For SiCO4 (P2), the biaxial strain in the (001) plane giving a volume per atom of 10.235 Å³, within 0.030 Å³, was sought. The runs used PBEsol in VASP 6.6.1. Runs were available for 0, +1.5, +3 and +4.5 %, and only for these.

A first run was made at 0 %. It gave 9.594 Å³. +1.5 % was run next and gave 9.801 Å³. It lay on the side indicated by physics, since stretching a crystal usually gives it more volume and the value so far had been too low. A straight line through the last two runs reached the target at about +4.6 %. The nearest available setting was +4.5 %, which gave 10.230 Å³. The result lay within the tolerance of the target, so no further runs were made.